The target is an elastic constant C11 of 512 GPa, within 8 GPa, among 11 crystals of space group P-6m2. Each candidate is calculated in turn with SevenNet-0, using SevenNet 0.13.0. Below, the volume per atom of each candidate is given as found in earlier calculations.

```
candidate  volume per atom (Å³)
MnZnCrAl9                  15.3
Sc2AlInO6                  12.0
Ag2BiSb                    25.4
Sc2AlGaO6                  11.0
AlGaIn2O6                  11.6
Al2CuAg                    15.6
LiSc4Pb                    23.5
YFePt4                     17.8
FeCo9                      10.9
GaInBi2O6                  14.8
TaW2N3                     10.6
```

Among crystals of space group P-6m2, a larger volume per atom has mostly gone with a lower elastic constant C11 in earlier results, and the search uses this to choose. A first calculation, for AlGaIn2O6, yields 255 GPa. With the result too low, FeCo9 is chosen for its smaller volume per atom of 10.9 Å³. It returns 192 GPa. FeCo9 does not follow the rule of thumb: its result lies further from the target. The volume per atom is only part of the picture. Since the result falls short of the target, TaW2N3 follows, its volume per atom being smaller at 10.6 Å³. The result is 511 GPa. Here the crystal that was looked for is found, and no further candidates are needed.